# A screen of crystals of 5 elements by density

To find which of 8 crystals of 5 elements reached a density of 4.049 g/cm³, within 0.200 g/cm³, candidates were calculated singly with PBE in SIESTA. Each candidate's mean atomic mass was already available and is listed below.

| candidate | mean atomic mass (u) |
|---|---|
| AlGaIn2Se3S3 (P1) | 66 |
| Ba2ZrHf3Sn2O12 (Cm) | 67 |
| Li6Zn2Ir6GeSn (Fmm2) | 95 |
| Rb2LuYMg8Sb8 (C2/m) | 80 |
| Y4Hf2TiSnO14 (C2/m) | 50 |
| Zn3PbTeSe2S (Pm) | 90 |
| ScAl2GaSiO8 (Cm) | 25 |
| ZrHfSnPb3O9 (Cm) | 77 |

Previous calculations on crystals of 5 elements had shown a tendency for the density to be higher when the mean atomic mass was higher. That tendency guided which candidate came next. First came ZrHfSnPb3O9, and its density turned out to be 8.629 g/cm³. Too high, and the search moved to a lower mean atomic mass, choosing ScAl2GaSiO8 (25 u), which gave 4.046 g/cm³. That was close enough to 4.049 g/cm³, so this crystal was the one the search had been looking for. It took two runs.